Finding the strain along [001] under uniaxial stress that gives InP (zinc blende) a wanted transverse strain

We want the transverse strain of InP (zinc blende) to come to -0.429 %, within 0.100 %, by changing the strain along [001] under uniaxial stress. Calculations with SCAN in VASP show when it does. The choice is limited to -3, -1.5, +1.5 and +3 %, the only settings at which runs can be made.

We start at +3 % and get -0.966 %. Because a crystal that is stretched in one direction usually shrinks across it, a value that is too low points to -1.5 %. That run gives 0.491 %. A straight line through the last two runs reaches the target at about +1.3 %. The nearest available setting is +1.5 %, which gives -0.491 %. The result is within the tolerance, so no more runs are needed. The search took three runs.

For reference, the table gives every run in the order in which it was done.

| strain (%) | transverse strain (%) |
|---|---|
| 3 | -0.966 |
| -1.5 | 0.491 |
| 1.5 | -0.491 |